Among 14 molybdenum vacancies, we seek one whose defect formation energy is 3.274 eV, within 0.200 eV. Calculations with rev-vdW-DF2 in VASP 6.6.1 check the candidates one at a time. For each candidate, the outward shift of the neighbours comes from earlier calculations. They are listed here.

```
candidate  crystal structure                                                defect  mean outward shift of neighbours (Å)
NbWMo2S8                Pmm2            Mo vacancy (site 1 of 2), cell of 23 atoms                                 0.030
VMoSe2S2                P3m1                          Mo vacancy, cell of 23 atoms                                -0.019
VMoTe4                 P-6m2                          Mo vacancy, cell of 23 atoms                                -0.066
WMo2Se2S4               P3m1            Mo vacancy (next to 6 S), cell of 35 atoms                                 0.009
TiMo3S8                P-6m2            Mo vacancy (site 1 of 2), cell of 35 atoms                                 0.062
Mo2TeSe3                P3m1  Mo vacancy (next to 3 Se and 3 Te), cell of 23 atoms                                -0.065
Mo2TeSe2S               P3m1   Mo vacancy (next to 3 S and 3 Se), cell of 23 atoms                                 0.009
Mo3SnS8                P-6m2            Mo vacancy (site 2 of 2), cell of 35 atoms                                 0.039
W2Mo2SeS7               P3m1            Mo vacancy (site 1 of 2), cell of 35 atoms                                 0.045
WMoTe2SeS               P3m1  Mo vacancy (next to 3 Se and 3 Te), cell of 35 atoms                                -0.041
WMoSe4                 P-6m2                          Mo vacancy, cell of 23 atoms                                -0.056
MoTeS                   P3m1            Mo vacancy (site 4 of 4), cell of 35 atoms                                -0.083
WMoTe3S                 P3m1                          Mo vacancy, cell of 23 atoms                                -0.093
VReMo2S8                Pmm2            Mo vacancy (site 2 of 2), cell of 23 atoms                                 0.016
```

A rule of thumb guides the next pick. In earlier results for molybdenum vacancies, those with a larger outward shift of the neighbours mostly have a higher defect formation energy. The first candidate is the Mo vacancy in WMoTe3S. Its defect formation energy comes out at 2.844 eV. To bring the value up, we need a larger outward shift of the neighbours. The Mo vacancy in VMoTe4 has -0.066 Å and gives 2.949 eV. Fitting a straight line to the last two results gives an outward shift of the neighbours of about 0.018 Å. So the Mo vacancy in VReMo2S8 is next, at 0.016 Å. Its result is 5.514 eV. A linear estimate points to an outward shift of the neighbours near -0.056 Å. The nearest remaining candidate is the Mo vacancy in WMoSe4, with -0.056 Å. Its result is 5.080 eV. That is too high. So the next crystal should have a smaller outward shift of the neighbours. We pick the Mo vacancy in Mo2TeSe3, with -0.065 Å. It gives 3.636 eV. The search ends here without a match. Going by the results so far and the rule behind the search, the wanted crystal should have an outward shift of the neighbours between -0.066 Å and -0.065 Å. None of the untried candidates falls in that range. The closest result came from the Mo vacancy in VMoTe4, at 2.949 eV.